Which of the crystals of space group Imm2 that contain nitrogen has the wanted density of states near the Fermi level

We search among 15 crystals of space group Imm2 that contain nitrogen for one with a density of states near the Fermi level of 0.594 states/eV per atom within 0.020 states/eV per atom, computing one candidate after the other with PBE in Quantum ESPRESSO. From earlier calculations we already know the mean nearest-neighbour distance of every candidate. The table collects these values.

| candidate | mean nearest-neighbour distance (Å) |
|---|---|
| Hf2MoCN2 | 2.207 |
| WMoN2 | 2.172 |
| Ti2WMoCN | 2.044 |
| Ga3As2N | 2.162 |
| ZrHf3N4 | 2.271 |
| HfNb3N4 | 2.211 |
| Hf2TiCN2 | 2.218 |
| AlIn2As2N | 2.353 |
| TaCrN2 | 2.121 |
| TiTaN2 | 2.191 |
| HfTiTaN3 | 2.177 |
| AlWN2 | 2.136 |
| ZrHfNbN3 | 2.235 |
| Zr2HfCN2 | 2.294 |
| TaMoN2 | 2.188 |

Among crystals of space group Imm2 that contain nitrogen, a larger mean nearest-neighbour distance mostly goes with a lower density of states near the Fermi level, according to earlier results. This guides our choice of candidates.

The first candidate is ZrHfNbN3, and its density of states near the Fermi level comes out as 0.331 states/eV per atom.

Too low, so we turn to a smaller mean nearest-neighbour distance and pick AlWN2 (2.136 Å). The result is 0.320 states/eV per atom.

This result for AlWN2 departs from the target despite its mean nearest-neighbour distance, so the rule of thumb has limits. The search goes on. Since the value is too low, we choose Ti2WMoCN, with a smaller mean nearest-neighbour distance of 2.044 Å, and obtain 0.809 states/eV per atom.

Fitting a straight line to the last two results places the target at a mean nearest-neighbour distance of about 2.084 Å. TaCrN2, at 2.121 Å, is the closest of those left, and its result is 0.580 states/eV per atom.

With this the target 0.594 states/eV per atom is reached, and this crystal is our answer. The search uses four runs.